### Strain along [100] under uniaxial stress required for a given mean nearest-neighbour distance of Mg2SeS (P-4m2)

The strain along [100] under uniaxial stress is sought at which Mg2SeS (P-4m2) has a mean nearest-neighbour distance of 2.501 Å, with a tolerance of 0.001 Å. Calculations with SevenNet-l3i5 in SevenNet 0.13.0 decide the question. Calculations are available only at the following settings: -3, -2, -1 and 0 %.

Run 1: at 0 %, result 2.509 Å. Present result: too high. Relevant relation: stretching a crystal usually moves its atoms apart. Next setting: -1 %. Result at -1 %: 2.505 Å. A straight line through the last two runs reaches the target at about -2.0 %. The nearest available setting is -2 %, which gives 2.501 Å. With this result the target of 2.501 Å is reached within the tolerance, and the search stops.